**Screening crystals that contain silicon for a crystal with a given mean nearest-neighbour distance**

To find a crystal among 11 crystals that contain silicon whose mean nearest-neighbour distance is 2.32 Å, within 0.02 Å, we run revPBE calculations in SIESTA for one candidate at a time. The candidates and their known mean atomic mass are these:

```
candidate            mean atomic mass (u)
Co3PdSi4 (Pm)                       49.44
Si3SnO8 (P2/m)                      27.58
TiSiO4 (C2)                         23.32
Zr3SiO8 (R-3m)                      35.81
ZnSiO3 (C2/m)                       28.29
ZrSiGe2O8 (Cmmm)                    32.71
Ti2SiPb3O9 (P4/mmm)                 59.29
MgSiO3 (C2/m)                       20.08
Ti4Si3Ge (P2/m)                     43.54
Nb2SiN (P4/mmm)                     56.98
Si2GeC (P-4m2)                      35.20
```

Earlier results for crystals that contain silicon show that those with a higher mean atomic mass mostly have a larger mean nearest-neighbour distance. This guides the choice of the next candidate.

A first calculation for ZnSiO3 yields a mean nearest-neighbour distance of 1.79 Å. That falls short, so a crystal with a higher mean atomic mass is next. For Co3PdSi4, with a mean atomic mass of 49.44 u, we find 2.31 Å. The result agrees with 2.32 Å within the tolerance, so this is the crystal that was sought.